# Selecting crystals that contain palladium by maximum atomic spin moment

Goal: find, among 12 crystals that contain palladium, a crystal whose maximum atomic spin moment is within 0.050 μB of 2.486 μB. The maximum atomic spin moment of each candidate is calculated separately with LDA in VASP 6.6.1. Earlier calculations already provide the mean nearest-neighbour distance for each candidate. These values are:

\begin{tabular}{lr}
\hline
candidate & mean nearest-neighbour distance (Å) \\
\hline
Mn2FePd3 (Cmmm) & 2.6116 \\
Fe2Ni2Pd5Si (P4/mmm) & 2.5531 \\
Fe2Ni2Pd3Ir (Pmmm) & 2.5692 \\
Co2Pd (CdI2 type) & 2.4310 \\
FePd3Pt4 (P-4m2) & 2.6836 \\
MnPdSi (P-62m) & 2.4206 \\
Fe2Ni2Pd3Rh (Pmmm) & 2.5675 \\
CoPd (CsCl type) & 2.5296 \\
Fe2Pd4SiGe (P4/mmm) & 2.6163 \\
CoPd (P-3m1) & 2.4634 \\
Co3Pd4 (C2/m) & 2.4980 \\
CoNi3PdPt3 (P-4m2) & 2.5325 \\
\hline
\end{tabular}

Earlier results for crystals that contain palladium show that those with a larger mean nearest-neighbour distance mostly have a larger maximum atomic spin moment. This guides the choice of candidates.

1. We start with CoNi3PdPt3: 1.764 μB.
2. Since the value is below the target, the next candidate has a larger mean nearest-neighbour distance: Fe2Pd4SiGe at 2.6163 Å, giving 2.516 μB.

This crystal meets the target of 2.486 μB, and the search stops here.